How to pick, from films with (110) faces that contain carbon, a crystal with a given work function

Here we search among 12 films with (110) faces that contain carbon for a crystal with a work function of 3.65 eV, give or take 0.05 eV. Each candidate is calculated separately with PBEsol in GPAW. The table below lists the mean nearest-neighbour distance of all candidates, taken from calculations done earlier.

```
candidate      crystal structure    film  mean nearest-neighbour distance (Å)
TaNb2CN2(110)               I4mm   4.4 Å                                2.139
W6C5(110)                   C2/m   8.7 Å                                2.022
MoC(110)             zinc blende  11.5 Å                                1.980
TaC(110)             zinc blende  10.2 Å                                2.038
TiTaC2(110)               P4/mmm   4.4 Å                                2.132
TiNbC2(110)               P4/mmm   8.8 Å                                2.119
Si3Ge2C3(110)               Fmm2  11.9 Å                                1.960
Si2GeC(110)                I-42d   5.3 Å                                1.982
Si2C(110)                   Imma   7.6 Å                                1.785
HfTiC2(110)               P4/mmm   4.5 Å                                2.131
Ge3C2(110)                  Imm2   4.9 Å                                2.004
TaVC2(110)                P4/mmm   4.3 Å                                2.063
```

For films with (110) faces that contain carbon, earlier results suggest that a larger mean nearest-neighbour distance usually goes together with a smaller work function. This gives us a useful hint about which candidate to try next.

The first candidate is Si2C(110), and the calculation gives a work function of 4.58 eV.

This is too high, so we next try a crystal with a larger mean nearest-neighbour distance: Si3Ge2C3(110), whose mean nearest-neighbour distance is 1.960 Å. It gives 4.82 eV.

Contrary to the rule, Si3Ge2C3(110) takes us further from the target. Clearly the mean nearest-neighbour distance alone does not decide the outcome, so we carry on. To bring the value down toward the target, we pick a crystal with a larger mean nearest-neighbour distance, namely TaNb2CN2(110) with 2.139 Å. It yields 3.43 eV.

A linear estimate from the last two results gives a mean nearest-neighbour distance of about 2.111 Å. The closest remaining candidate is TiNbC2(110), at 2.119 Å. The result is 3.95 eV.

The result is too high. Following our rule, we turn to TiTaC2(110), which has a larger mean nearest-neighbour distance of 2.132 Å, and obtain 3.65 eV.

So this is the crystal we were looking for, with a result close enough to 3.65 eV. The search took five runs.